This entry tracks a search over biaxial strain in the (0001) plane for Ru4Si3Ge (R3). The target is a density of 9.044 g/cm³ within 0.020 g/cm³, and each run uses PET-OMat-S in UPET. Of all possible settings, only -4.5, -3, -1.5 and 0 % can be used in a run.

Starting point 0 % yields 8.558 g/cm³.
With the value too low and the fact that stretching a crystal usually lowers its density, -3 % is the next setting to run. It yields 8.891 g/cm³.
The target should fall at about -4.4 %, going by a straight line through the last two runs. -4.5 % is the nearest available choice and gives 9.041 g/cm³.
Close enough to 9.044 g/cm³. Done after three runs.

Runs so far, in chronological order:

| strain (%) | density (g/cm³) |
|---|---|
| 0 | 8.558 |
| -3 | 8.891 |
| -4.5 | 9.041 |